This search seeks the biaxial strain in the (0001) plane for which MoS2 (P6_3/mmc) has a volume per atom of 17.98 Å³, with a tolerance of 0.05 Å³. Each run is a PBE+D3(BJ) calculation performed in VASP. Calculations are available only at the following settings: 0, +1.2, +2.4 and +3.6 %.

Starting at 0 %, one obtains 17.27 Å³.

The result up to this point is too low. Given that stretching a crystal usually gives it more volume, the setting +2.4 % is examined next. It gives 17.96 Å³. This agrees with the target of 17.98 Å³ within the tolerance, and the search ends after two runs.